### Finding the pressure at which Mo (bcc) reaches a chosen change in volume per atom

For Mo (bcc), the question is what pressure gives a change in volume per atom of -2.919 %, within 0.100 %. Runs at different settings were calculated in LAMMPS 22 Jul 2025 with spline MEAM. Only a fixed set of settings is available for the runs, namely 2, 4, 6 and 8 GPa.

At 6 GPa, the first calculation gives -2.310 %. This is too high, and one run alone does not show which way to go, so a second run is made at 2 GPa. It gives -0.820 %. From the last two runs, a straight line would reach the target near 7.6 GPa. Since the nearest available setting is 8 GPa, the next run uses it and gives -2.989 %. Since this lies within the tolerance, no further runs are needed.